Screening films that contain zirconium for a wanted minimum direct gap

Search over 12 films that contain zirconium for a minimum direct gap of 3.70 eV within 0.10 eV. Method: PBE in Quantum ESPRESSO 7.5, one candidate per run. The table lists the mean nearest-neighbour distance of every candidate, as known from earlier calculations.

```
candidate       crystal structure                    film  mean nearest-neighbour distance (Å)
ZrTiPb2O6(010)               Amm2                  12.0 Å                                 2.03
ZrGeTe4(110)               Cmc2_1                   7.7 Å                                 2.74
Sr2ZrHfO6(001)             P2_1/c                   5.9 Å                                 2.09
ZrSO(001)                   P2_13                   8.6 Å                                 2.17
ZrO2(100)                P4_2/nmc                   3.6 Å                                 1.99
Zr2SnO6(010)                    –  8 Å, Sn at the surface                                 2.03
ZrTiO4(100)                Pmn2_1                   7.9 Å                                 1.86
Zr2HfTiO8(010)               Cmmm                   6.8 Å                                 1.96
CaZrSb2(11-20)               R-3m                   4.2 Å                                 2.90
CaZrO3(100)                  Pnma                   5.8 Å                                 2.05
Zr3Se2O4(100)                   –  7 Å, Se at the surface                                 2.18
Na4ZrCO6(100)                  C2                   4.7 Å                                 1.83
```

The choice is guided by earlier results for films that contain zirconium: a larger mean nearest-neighbour distance mostly means a smaller minimum direct gap.

The first run, for CaZrO3(100), gives 3.53 eV. Too low, hence ZrO2(100), with mean nearest-neighbour distance 1.99 Å, which is smaller. It gives 3.69 eV. The result meets 3.70 eV within the tolerance, and this crystal is the one looked for.